## Searching crystals of three elements for a chosen effective hole mass

Using PBEsol in Elk, we will calculate the effective hole mass of 15 crystals of three elements one by one until we find one at 0.243 mₑ, allowing a deviation of 0.030 mₑ. As a preparation step, all crystal structures were relaxed with r2SCAN.

Since the band gap of each candidate was calculated earlier, we can list it right away:

```
candidate                  band gap (eV)
PbTiO3 (cubic perovskite)          1.582
ScPdAs (half-Heusler)              0.484
Ca2SO (P4/mmm)                     2.230
ScPdP (half-Heusler)               0.599
Al2SbAs (R3m)                      0.406
InAlSb2 (P3m1)                     0.304
TiIrSb (half-Heusler)              0.811
GaAlN2 (P-4m2)                     2.804
ZrIrSb (half-Heusler)              1.398
KAgI2 (P-3m1)                      2.090
GaBP2 (P-4m2)                      0.336
CaMg2N2 (P-3m1)                    2.135
TaRuBi (half-Heusler)              0.441
SrMg2N2 (P-3m1)                    1.799
ZrGeO4 (Cmmm)                      1.317
```

Among crystals of three elements, those with a larger band gap have mostly shown a larger effective hole mass in earlier results. That rule guides the choice here. First on the list is ZrIrSb, which gives an effective hole mass of 0.349 mₑ. That is too high, so next is a crystal with a smaller band gap: ZrGeO4, at 1.317 eV. It gives 1.696 mₑ. Here ZrGeO4 breaks the rule of thumb, since its result lies further from the target. This shows that band gap is not everything, so we keep searching. Because the result is too high, we choose InAlSb2, whose band gap of 0.304 eV is smaller. Its result is 0.068 mₑ. Using a straight line through the two latest results, the estimate is a band gap of about 0.413 eV. Of the candidates left, Al2SbAs (0.406 eV) is closest, and its result is 0.188 mₑ. This is too low, so a crystal with a larger band gap is taken next: ScPdAs, with 0.484 eV. It gives 0.188 mₑ. Because the result is too low, we choose ScPdP, whose band gap of 0.599 eV is larger. Its result is 0.232 mₑ. That value is close enough to the target of 0.243 mₑ, and this crystal is the one the search was after. It took six runs.